We looked for a crystal among 12 crystals that contain indium whose minimum direct gap is 0.77 eV, with a tolerance of 0.03 eV. Each candidate was calculated in turn with PBE+D3(BJ) in VASP 6.6.1.

The table below lists the formation energy of each candidate, taken from earlier calculations.

```
candidate,structure,formation energy (eV/atom)
GaIn3Se4,P2_1/m,-0.4829
AlGa4In3S8,P3m1,-0.6722
AlIn2As3,P3m1,-0.2310
In6Te3Se2S,Cm,-0.3724
Ga2In4Se5S,Cm,-0.5140
InBi3Te3Se3,R3m,-0.3122
GaIn3Se4,Cm,-0.4830
Ga6In2Se5S3,P3m1,-0.5674
AlInCdS4,R3m,-0.7771
AlGa2InTe4,P3m1,-0.2794
Ga4In4Se7S,P3m1,-0.5096
ScInSe3,P3m1,-1.0814
```

Earlier results for crystals that contain indium show that those with a higher formation energy mostly have a smaller minimum direct gap. We used this to guide which candidate to try.

1. For AlGa2InTe4, our first candidate, we get a minimum direct gap of 0.58 eV.
2. This is lower than we want, so we went to GaIn3Se4 (P2_1/m), whose formation energy of -0.4829 eV/atom is lower. We get 0.39 eV.
3. This goes against the rule of thumb: GaIn3Se4 (P2_1/m) takes us further from the target. Clearly the formation energy does not decide everything, so we continued. As the result is too low, a candidate with a lower formation energy is taken next. For AlInCdS4 (-0.7771 eV/atom), the calculation gives 0.87 eV.
4. The linear estimate from the last two results is a formation energy of about -0.7158 eV/atom. We chose AlGa4In3S8, the nearest of those left at -0.6722 eV/atom, and got 1.23 eV.
5. With AlGa4In3S8 the value moved the wrong way, even though the rule of thumb said otherwise. The formation energy alone does not settle it, so we went on. As the value is too high, a candidate with a higher formation energy is selected, namely GaIn3Se4 (Cm), with -0.4830 eV/atom. Its result is 0.31 eV.
6. A straight line through the last two results puts the target at a formation energy of about -0.5776 eV/atom. Of the candidates left, Ga6In2Se5S3 comes nearest (-0.5674 eV/atom), and it gives 0.77 eV.

Since this is within the tolerance of the target, we can stop here.